Which of 10 films that contain antimony has a surface energy of 0.350 J/m², within 0.040 J/m²? To find out, we calculate the surface energy with PBEsol in VASP 6.6.1, one candidate at a time.

The table below lists the mean nearest-neighbour distance for each candidate, taken from earlier calculations.

\begin{tabular}{lrrr}
\hline
candidate & crystal structure & film & mean nearest-neighbour distance (Å) \\
\hline
In3SbAs2(11-20) & P3m1 & 6.6 Å & 2.67 \\
AlGa2SbP2(11-20) & P3m1 & 8.0 Å & 2.39 \\
CdSb(001) & Pbca & 12.8 Å & 2.78 \\
Sb2Te2Se(010) & C2/m & 8.4 Å & 2.72 \\
CaSb2O6(11-20) & P-31m & 7.9 Å & 1.99 \\
CoSb2O6(100) & P4\_2/mnm & 7.0 Å & 1.96 \\
Cr3NiSb4(10-10) & P-3m1 & 6.8 Å & 2.60 \\
Al2In3Sb4As(11-20) & R3m & 8.9 Å & 2.67 \\
Ga2InSb3(100) & Imm2 & 4.4 Å & 2.64 \\
Al4GaSb4P(11-20) & R3m & 4.3 Å & 2.52 \\
\hline
\end{tabular}

Earlier results for films that contain antimony show that those with a larger mean nearest-neighbour distance mostly have a lower surface energy. We used this to guide our choice of candidates.

1. Our first choice is CoSb2O6(100), with a calculated surface energy of 1.271 J/m².
2. This is too high, so we next take a crystal with a larger mean nearest-neighbour distance: Ga2InSb3(100), whose mean nearest-neighbour distance is 2.64 Å. It gives 0.430 J/m².
3. A straight line through the last two results puts the target at a mean nearest-neighbour distance of about 2.70 Å. Of the candidates left, Sb2Te2Se(010) comes nearest, with 2.72 Å, and it gives 0.366 J/m².

This crystal is therefore the one we set out to find, with 0.350 J/m² as the target, and no further candidates needed checking.